**Finding the right pressure for the mean nearest-neighbour distance of NiAu3 (Cu3Au type)**

To find the pressure at which NiAu3 (Cu3Au type) has a mean nearest-neighbour distance of 2.759 Å (within 0.002 Å), I did a series of PBEsol runs with VASP 6.6.1. I should mention that I'm limited to 0, 2, 4, 6 and 8 GPa, and runs at any other setting aren't possible.

At 0 GPa, the starting point, the result was 2.792 Å.

So far the value had come out too high. As pressure usually brings the atoms closer together, the sensible next step was 2 GPa, and that run gave 2.783 Å.

Drawing a straight line through the last two results gives about 7.3 GPa for the target. The closest setting I could use was 8 GPa, and there the result was 2.756 Å.

The runs at 2 GPa and 8 GPa lie on either side of the target. A run at 6 GPa, between the two, gave 2.765 Å.

None of the available settings gets within the tolerance. The target of 2.759 Å sits between the results for 6 GPa and 8 GPa, adjacent settings, and the better of them is 8 GPa with 2.756 Å. A linear interpolation suggests the target would be reached at about 7.3 GPa.

Below is a summary of each run mentioned above, kept in the order I ran them.

```
pressure (GPa),mean nearest-neighbour distance (Å)
0,2.792
2,2.783
8,2.756
6,2.765
```